## Finding the biaxial strain in the (100) plane that gives Ga2In2Te3Se (Fmm2) a set in-plane stress

The in-plane stress of Ga2In2Te3Se (Fmm2) depends on the biaxial strain in the (100) plane. We look for the setting that gives 0.49 GPa, within 0.10 GPa. Each run uses PBE in VASP 6.6.1. We can run the calculation only at -3, -1.5, +1.5 and +3 %.

We begin with +3 %. This gives 0.84 GPa.

Our current result is too high. Because more stretching needs more tensile stress, we choose +1.5 % next. That run gives 0.51 GPa.

That is close enough to 0.49 GPa, and we stop here after two runs.